Finding the strain along [010] under uniaxial stress that gives MnFe2Ni9 (Cmmm) the wanted volume per atom

Goal: find the strain along [010] under uniaxial stress at which MnFe2Ni9 (Cmmm) has a volume per atom of 11.294 Å³, give or take 0.006 Å³. Method: MEAM in LAMMPS. For this check, the available settings are 0, +0.8, +1.6 and +2.4 %, so the answer has to come from one of those.

Starting point +2.4 %, result 11.340 Å³.

Stretching a crystal usually gives it more volume. Given that the value is too high, +0.8 % is the sensible next setting, and it gives 11.284 Å³.

Since the target falls between +0.8 % and +2.4 %, I tried +1.6 % in between and got 11.312 Å³.

Between +0.8 % and +1.6 % there is no other setting, and the target of 11.294 Å³ sits between their results. Neither is within the tolerance. The nearer one is +0.8 %, giving 11.284 Å³. Drawing a straight line between the two gives about +1.09 % for the target.